Dependence of the minimum direct gap of BaHf2PbO6 (P4/mmm) on biaxial strain in the (001) plane

The aim is the biaxial strain in the (001) plane giving BaHf2PbO6 (P4/mmm) a minimum direct gap of 3.623 eV, within 0.007 eV, found by LDA calculations in VASP. Values exist only at -3, -2, -1 and 0 %, with no intermediate settings.

The search starts at 0 %, with 3.650 eV. The next run uses -2 % and gives 3.566 eV. It lies on the only remaining side, because the first run, at an extreme setting, was too high. A straight line through the last two runs reaches the target at about -0.6 %, and the nearest available setting, -1 %, gives 3.622 eV. This meets the target within the tolerance and concludes the search.

All runs are summarized below in the order in which they were carried out.

| strain (%) | minimum direct gap (eV) |
|---|---|
| 0 | 3.650 |
| -2 | 3.566 |
| -1 | 3.622 |